**The pressure that gives HgSiO3 (C2/m) a chosen minimum direct gap**

At which pressure does the minimum direct gap of HgSiO3 (C2/m) come to 0.55 eV, within 0.01 eV? Calculations with PBE in GPAW answer this. Only the settings 0, 2, 4 and 6 GPa are available for this search.

A first run at 2 GPa returns 0.60 eV. The result lies above the target. A second run at 6 GPa shows the direction and gives 0.69 eV. A linear estimate from the last two runs puts the target near -0.2 GPa. The run at 0 GPa, the closest setting available, gives 0.55 eV. With this result inside the tolerance, the search concludes after three runs.